Finding the strain along [001] under uniaxial stress at which Ga5InAs3P3 (Pm) reaches a chosen band gap

This part asks at which strain along [001] under uniaxial stress the band gap of Ga5InAs3P3 (Pm) comes to 0.554 eV, with a tolerance of 0.008 eV. To answer this, calculations were run with PBEsol in VASP 6.6.1. No settings other than 0, +1, +2 and +3 % can be used in the calculations.

The first run, at 0 %, gives 0.603 eV. Since the first result was too high and it came from the setting at the very end of the range, the search had to move in the only direction left. This led to +2 %, which gave 0.496 eV. A linear estimate from the last two runs gives about +0.9 %. The next run is therefore made at +1 %, the nearest available setting, and gives 0.551 eV. This result is close enough to the target of 0.554 eV, and the search stops after three runs.

The following table gathers every run from this section, listed in the order they were made.

| strain (%) | band gap (eV) |
|---|---|
| 0 | 0.603 |
| 2 | 0.496 |
| 1 | 0.551 |